## Choosing strain along [100] under uniaxial stress to set the volume per atom of SiGe2Pb (Pmm2)

Using PBE in Quantum ESPRESSO 7.5, I look for the strain along [100] under uniaxial stress at which SiGe2Pb (Pmm2) reaches a volume per atom of 27.802 Å³, within 0.030 Å³. Runs are available at 0, +1.5, +3 and +4.5 % and at no other settings.

The first run, at +1.5 %, gives 27.406 Å³. The value so far is too low. Since stretching a crystal usually gives it more volume, I moved to +3 %, which gives 27.609 Å³.

Fitting a straight line to the last two runs, I expect the target near +4.4 %. The run at +4.5 %, the nearest option, gives 27.811 Å³. That is within the tolerance, so the search ends here.

I summarise all of these runs in the following table, in the order made.

```
strain (%)  volume per atom (Å³)
1.5                       27.406
3                         27.609
4.5                       27.811
```